## Biaxial strain in the (0001) plane and the band gap of KNbO3 (R3m)

The aim is to find the biaxial strain in the (0001) plane for which KNbO3 (R3m) has a band gap of 4.356 eV, to within 0.020 eV. Calculations with G0W0@PBEsol, carried out in VASP 6.6.1, serve this purpose. Prior to these calculations, the structures were relaxed with PBE. For this purpose, computations are limited to the values -1, 0, +1 and +2 %.

The first run, at +1 %, gives 4.240 eV. As the value is too low and the direction of change is not yet known, a second run at -1 % is performed, with a result of 4.039 eV.

A linear estimate based on the last two results places the target near +2.2 %. The run is therefore made at +2 %, the closest available setting, and yields 4.357 eV. The value falls within the accepted tolerance, which brings the search to an end after three runs.

The complete set of runs is given in the table below, in chronological order.

```
strain (%)  band gap (eV)
1                   4.240
-1                  4.039
2                   4.357
```